**Screening crystals of three elements for a wanted band gap**

Among 10 crystals of three elements, which one has a band gap of 0.924 eV, within 0.050 eV? We calculate the band gap one candidate at a time with revPBE in Quantum ESPRESSO. The crystal structures were relaxed beforehand with PBEsol, and these calculations start from those structures.

The table below gives the mean atomic mass, which we already have for each candidate.

```
candidate        mean atomic mass (u)
BeHgS2 (P3m1)                   68.43
CrWN2 (P-6m2)                   65.96
TaNbC2 (P4/nmm)                 74.47
AlIn3P4 (R3m)                   61.92
LaNi2Ge2 (Fmmm)                 80.31
Ta3AlNi8 (R3m)                  86.61
MgZnO2 (P3m1)                   30.42
Y2In3N5 (R-3m)                  59.23
MgHgS2 (P3m1)                   72.25
VGeO4 (Cmmm)                    31.26
```

Earlier results for crystals of three elements show that a higher mean atomic mass mostly goes with a smaller band gap, and we use that to pick the next candidate.

The first candidate is AlIn3P4, with a band gap of 1.164 eV. We're above the target, so we pick BeHgS2, whose mean atomic mass of 68.43 u is higher. That gives 0.915 eV. That matches the target of 0.924 eV, so this is the crystal the search was after.